Question: at which strain along [1-100] under uniaxial stress does the density of W3MoSe4S4 (P3m1) reach 8.27 g/cm³, within 0.01 g/cm³? Calculations with PBE+D3(BJ) in VASP 6.6.1 are used to find out. Calculations are limited to -2.4, -1.2, 0, +1.2 and +2.4 %.

The first setting tried is 0 %, which gives 8.13 g/cm³. So far the value is too low. Known from physics: stretching a crystal usually lowers its density. Next run uses −1.2 % and gives 8.20 g/cm³. Straight-line estimate: −2.4 %. The run at −2.4 %, nearest to it, yields 8.26 g/cm³. That is within the tolerance of the target, so the search stops here.